# Target band gap within crystals that contain chlorine: candidate search

The search covers 13 crystals that contain chlorine, with a target band gap of 1.779 eV and a tolerance of 0.100 eV. Calculations are made with PBEsol in FLEUR MaX-R8.1, one candidate at a time. The calculations were based on structures previously relaxed with r2SCAN. For each candidate, the known mean atomic mass is given in the following table.

```
candidate    structure  mean atomic mass (u)
K2PtCl4         P4/mmm                    59
RbCl         rock salt                    60
Cs2SnPbCl6       Fm-3m                    80
RbICl2            R-3m                    71
Rb2PtCl6         Fm-3m                    64
Cs2AgSbCl6       Fm-3m                    71
PbHCl           P4/nmm                    81
Rb12IBr10Cl       C2/m                    83
HfCl2         fluorite                    83
LiCl         CsCl type                    21
CsCuCl2         P4/nmm                    67
LiAgCl2           R-3m                    46
LiCl         rock salt                    21
```

Earlier results for crystals that contain chlorine show that those with a higher mean atomic mass mostly have a smaller band gap. This is used to guide the choice of candidates.

A band gap of 1.204 eV is obtained for Cs2AgSbCl6, the first candidate.

Since the value is too low, Rb2PtCl6 is calculated next for its lower mean atomic mass of 64 u. The result is 1.758 eV.

The crystal sought is thus identified after two runs.